Among 11 crystals of two elements, a crystal is sought whose maximum zone-centre phonon frequency without LO shift is 319.7 cm⁻¹, within 10.0 cm⁻¹. Each candidate is calculated in turn with PBEsol, using VASP 6.6.1.

The table below lists the volume per atom for each candidate, taken from earlier calculations.

| candidate | structure | volume per atom (Å³) |
|---|---|---|
| ThGa2 | P6/mmm | 21.5 |
| CePt | CsCl type | 21.5 |
| CrS | NiAs type | 13.4 |
| GeC | wurtzite | 11.9 |
| TiTc | CsCl type | 14.4 |
| PbTe | P6_3/mmc | 41.5 |
| TiS2 | Fd-3m | 18.5 |
| AlP | P6_3/mmc | 19.4 |
| Al2Ir | antifluorite | 16.7 |
| Hf3Pt | Pm-3n | 18.9 |
| OsSe2 | Pa-3 | 17.5 |

The choice is guided by earlier results for crystals of two elements: in these, a larger volume per atom mostly accompanies a lower maximum zone-centre phonon frequency without LO shift.

1. First, OsSe2 is calculated, giving 275.7 cm⁻¹.
2. As the value is below the target, Al2Ir is tried next, having a smaller volume per atom (16.7 Å³). It yields 326.1 cm⁻¹.

This matches the target of 319.7 cm⁻¹ within the tolerance, so the search is complete.